## Selecting from crystals that contain oxygen by density

Calculations with r2SCAN+rVV10 in the unnamed plane-wave code are used to search 9 crystals that contain oxygen. The target is a density of 7.09 g/cm³, with a tolerance of 0.10 g/cm³. One candidate is calculated at a time.

Each candidate is listed with its mean atomic mass, which is known beforehand.

```
candidate	structure	mean atomic mass (u)
ScAlSb2O6	R3m	41.15
BaO2	I4/mmm	56.44
Li2Nb2ZnO7	I4/mmm	31.42
Cu3AgO2	R-3m	55.08
Li2WGeO6	P4/m	36.63
CaWPb2O6	I4/m	73.43
SnSO4	Pnma	35.79
La2MnCdO6	R-3	54.12
PbSb2O6	R3	60.75
```

Earlier results for crystals that contain oxygen show a pattern. Those with a higher mean atomic mass mostly have a higher density. This guides the choice of candidates.

The search starts with ScAlSb2O6, which gives 5.32 g/cm³. The result lies below the target. We therefore turn to a crystal with a higher mean atomic mass: PbSb2O6, at 60.75 u. Its value is 6.99 g/cm³. This is the crystal we were looking for.